Using PET-OMAD-S in UPET, I vary the pressure until the mean nearest-neighbour distance of ScAs (rock salt) is 2.586 Å to within 0.006 Å. My runs have to be done at one of 0, 5, 10 and 15 GPa.

At 0 GPa the result is 2.706 Å. So far the result is too high. I know that pressure usually brings the atoms closer together, so the next setting to try was 10 GPa. It gave 2.621 Å. Drawing a straight line through the last two points puts the target near 14.1 GPa. At 15 GPa, the nearest available, the result is 2.589 Å. This is within tolerance, so the search ends after three runs.